Identification of a crystal with a specified formation energy among crystals of space group Pm that contain palladium

Among 9 crystals of space group Pm that contain palladium, a crystal with a formation energy of -0.254 eV/atom (tolerance 0.020 eV/atom) was sought. Each candidate was calculated in turn with PBEsol in Quantum ESPRESSO 7.5.

Values of mean nearest-neighbour distance for all candidates, taken from previous calculations, were as follows.

```
candidate	mean nearest-neighbour distance (Å)
AlCdHgPd	2.639
In2Ag3Au2Pd3	2.761
Al2Cd3HgPd2	2.654
TiPd2IrSi4	2.460
NiAg4PdSn2	2.779
AlCd2Pd	2.653
Ni2Pd2Si3Ge	2.348
PdPt3Si2Ge2	2.452
NiPd2PtSi3Ge	2.384
```

Among crystals of space group Pm that contain palladium, earlier data showed mean nearest-neighbour distance and formation energy mostly rising together: a larger mean nearest-neighbour distance usually meant a higher formation energy. Candidates were picked accordingly.

1. The initial candidate, AlCd2Pd, yielded a formation energy of -0.275 eV/atom.
2. To bring the value up, a larger mean nearest-neighbour distance was needed. In2Ag3Au2Pd3, at 2.761 Å, was calculated and returned -0.094 eV/atom.
3. A straight line through the last two results put the target at a mean nearest-neighbour distance of about 2.666 Å. Of the remaining candidates, Al2Cd3HgPd2 came nearest (2.654 Å) and gave -0.255 eV/atom.

The result met the target of -0.254 eV/atom within the tolerance, so this was the crystal being sought.